We look for the biaxial strain in the (110) plane at which GaN (zinc blende) has a density of 5.96 g/cm³. A result within 0.01 g/cm³ of this counts as a match. All runs use LDA in GPAW. We cannot choose any setting we like here. The only ones we can run are 0, +1, +2 and +3 %.

To start, we run the calculation at 0 %. It gives 6.04 g/cm³. Let us use what we know from physics. The current value is too high, and stretching a crystal usually lowers its density. That points us toward +2 %, and the calculation gives 5.88 g/cm³. If we draw a straight line through the last two results, it meets the target at roughly +1.0 %. We take the closest available setting, +1 %, and get 5.96 g/cm³. We have reached 5.96 g/cm³ within the tolerance, and the search ends here.